Locating the pressure at which HfSn3S8 (P-4m2) reaches a target lattice parameter a

Target: a lattice parameter a of 4.218 Å for HfSn3S8 (P-4m2), within 0.002 Å. Variable: pressure. Method: PBE+D3(BJ) in the unnamed plane-wave code. Runs are available only at 0, 1.5, 3, 4.5 and 6 GPa.

Starting at 0 GPa, the calculation gives 4.268 Å. Pressure usually shortens the lattice parameters. With the value too high, the next run uses 1.5 GPa and gives 4.258 Å. A straight line through the last two runs reaches the target at about 7.5 GPa. The nearest available setting, 6 GPa, gives 4.219 Å. The target is 4.218 Å, and this result is within tolerance. The search ends after three runs.